This section determines the pressure at which Al2Cu (I4/mcm) has a minimum optical phonon frequency of 140.0 cm⁻¹, to within 0.6 cm⁻¹, using PET-OMAD-S calculations in UPET 0.3.1. I could run the calculations only at the following settings: 0, 1.5, 3 and 6 GPa.

A first run at 0 GPa resulted in 133.2 cm⁻¹.

Since the first result, taken at the outermost setting, was too low, only one direction was left to explore. The next run used 1.5 GPa and returned 136.7 cm⁻¹.

A linear estimate from the last two results puts the target near 2.9 GPa. I used the closest available setting, 3 GPa, which gave 140.2 cm⁻¹.

The result meets the target of 140.0 cm⁻¹ within the tolerance, which ended the search after three runs.